**NbSi2C3 (P3m1): finding the right pressure for a target density**

Goal for NbSi2C3 (P3m1): find the pressure at which its density reaches 4.589 g/cm³, within 0.009 g/cm³. We calculate this with PBEsol in Quantum ESPRESSO. The available settings are limited to 0, 3, 6 and 9 GPa, and the answer must be sought among these.

First run at 3 GPa: 4.526 g/cm³. 6 GPa is the next setting to try, since the current value is too low and pressure raises the density. It comes out at 4.587 g/cm³. That matches 4.589 g/cm³ within the tolerance. Search finished.